At which biaxial strain in its plane does ZrHfTiSe6 (single layer) have a film height of 3.058 Å? A deviation of up to 0.005 Å is accepted. The search uses CHGNet 0.3.0 calculations run in the chgnet package. Runs are possible only at the following settings: -0.75, 0, +0.75 and +1.5 %.

At -0.75 %, the first run gives 3.159 Å. Run 1 used the outermost setting. The value was above the target. Settings past this end do not exist. The search therefore continues inward with +0.75 %. This run gives 3.089 Å. By a straight line through the last two points, the target lies near +1.41 %. +1.5 % is the nearest setting available. It yields 3.056 Å. The condition is fulfilled. No further runs are needed.